At which biaxial strain in the (110) plane does the density of AgPt3 (Cu3Au type) come to 19.060 g/cm³, within 0.020 g/cm³? We answer this with calculations using LDA in VASP. Calculations were possible only at 0, +0.5, +1 and +1.5 %.

We start at 0 %, which gives 19.146 g/cm³. The value so far is too high. Since stretching a crystal usually lowers its density, the next setting should lie on the side that corrects this, so we try +1 %, which gives 18.951 g/cm³. The straight line through the last two points meets the target at roughly +0.44 %. At +0.5 %, the closest available setting, the result is 19.051 g/cm³. The result is within the tolerance, so the search is complete after three runs in total.